## Tuning the Fermi velocity of Sn (I4_1/amd) by biaxial strain in the (001) plane

Calculations with r2SCAN in the unnamed plane-wave code were used to determine at which biaxial strain in the (001) plane the Fermi velocity of Sn (I4_1/amd) came to 13.14 ×10⁵ m/s, within 0.02 ×10⁵ m/s. The calculations were restricted to the settings 0, +1.5, +3 and +4.5 %, and no other values were accessible.

The first value obtained, at +1.5 %, was 13.22 ×10⁵ m/s. The value was too high. Since one run alone did not show which way to go, a second run followed at +3 %, giving 13.10 ×10⁵ m/s. No setting met the tolerance. The neighbouring settings +1.5 % and +3 % bracketed the target of 13.14 ×10⁵ m/s, and the nearer result came from +3 %, at 13.10 ×10⁵ m/s. Linear interpolation between them placed the target at about +2.5 %.